We sought the share of I replaced by Br at which the lattice parameter a of Zn2PI (P3m1) reaches 4.0201 Å, within 0.0040 Å, using r2SCAN calculations in GPAW 26.7.0. Within this study, runs can be made at 0, 33.3, 66.7 and 100 % and at no other setting.

We started at 0 %, which gives 4.0489 Å. 33.3 % was tried next, because the first run, made at the end of the range of settings, gave a value that was too high and left candidates on one side only. It gave 4.0217 Å. Since this result is within the tolerance, no further runs were needed. In total, the search took two runs.